# Adjusting the share of Ga replaced by Al until Ga3InO6 (R3) has the required band gap

Goal: find the share of Ga replaced by Al at which Ga3InO6 (R3) has a band gap of 1.701 eV (±0.080 eV). All runs used LDA in GPAW 26.7.0. All structures had been relaxed with PBE before these runs. Runs are only available at 0, 33.3, 66.7 and 100 %.

At 100 % the result is 3.404 eV. The value from the first run, at the edge of the available settings, is too high. That leaves one direction only, and 66.7 % gives 2.802 eV. A straight line through the last two runs reaches the target at about 6 %. The nearest available setting is 0 %, which gives 1.747 eV. Close enough to 1.701 eV, so that ends the search after three runs.